# Tuning the density of BaTiO3 (I4/m) by biaxial strain in the (001) plane

We search for the biaxial strain in the (001) plane that brings the density of BaTiO3 (I4/m) to 4.82 g/cm³ ± 0.01 g/cm³, using PBE in VASP. No settings other than -2, -1, 0, +1 and +2 % can be run.

At +1 %, the first calculation yields 4.88 g/cm³.

The search moves to +2 %, because the value is too high and stretching a crystal usually lowers its density. The result there is 4.82 g/cm³.

This meets the target within the tolerance, which ends the search.